The question is at which pressure the mean nearest-neighbour distance of TiTaN2 (P-6m2) reaches 2.1296 Å, within 0.0009 Å. We answer it with LDA calculations in GPAW 26.7.0. For this question, the choice is limited to 0, 2, 4 and 8 GPa, since those are the only settings at which runs are possible.

The first run, at 0 GPa, gives 2.1315 Å. At this point the result is too high. It is known that pressure usually brings the atoms closer together. Following that, the next run uses 4 GPa, and the value there is 2.1229 Å. The target lies between the results at 0 GPa and 4 GPa, so the next run is at 2 GPa, between the two. It gives 2.1271 Å. No setting meets the tolerance. The target of 2.1296 Å lies between the results for 0 GPa and 2 GPa, which are neighbours among the available settings, but neither is close enough. The closest is 0 GPa, at 2.1315 Å. A straight line between the two results reaches the target at about 0.9 GPa.